Which of 14 crystals of space group Pm reaches a mean nearest-neighbour distance of 2.590 Å within 0.020 Å? We answer this by calculating each candidate in turn with PBE+D3(BJ) in VASP.

The known mean atomic mass of all candidates appears in the table below.

```
candidate,mean atomic mass (u)
NbW3Te4SeS3,110.8
ZrTaW2SeS7,78.6
Re2W2TeSe3S4,102.7
AlB7P2N6,15.5
InBi2SbTe4S2,122.9
HfW3Te3Se5,125.6
TaWMo2Te8,131.5
NbW3SeS7,79.0
Bi4Sb4Te5SeS6,111.6
W2Mo2Se7S,95.4
Pt2Re2TeSe7,120.2
Sb8TeSe4S7,82.1
NbWSeS3,75.3
Zr4Te2Se5S,87.3
```

Among crystals of space group Pm, a higher mean atomic mass mostly goes with a larger mean nearest-neighbour distance, according to earlier results. The search uses this to pick the next candidate.

Our first calculation, on NbWSeS3, returns 2.438 Å. Since the value lies below the target, we choose a higher mean atomic mass and calculate W2Mo2Se7S (95.4 u), which gives 2.499 Å. A linear estimate from the last two results suggests a mean atomic mass of about 125.4 u. Among those left, HfW3Te3Se5 is closest with 125.6 u. Its result is 2.603 Å. That matches the target of 2.590 Å, and the search stops after three runs.